**Solution: the biaxial strain in the (001) plane needed for a given volume per atom of Pb2SO5 (C2/m)**

Problem: find the biaxial strain in the (001) plane for which the volume per atom of Pb2SO5 (C2/m) is 17.0 Å³, within 0.1 Å³. Method: calculations with PBE, carried out in Quantum ESPRESSO. Calculations can only be carried out at the following settings: -1, 0, +1 and +2 %.

A first run is made at 0 %, and it gives 16.5 Å³. It is known that stretching a crystal usually gives it more volume. Since the value so far is too low, this points the search toward +2 %, and that setting gives 17.0 Å³. This is within the tolerance of the target, so the search ends here.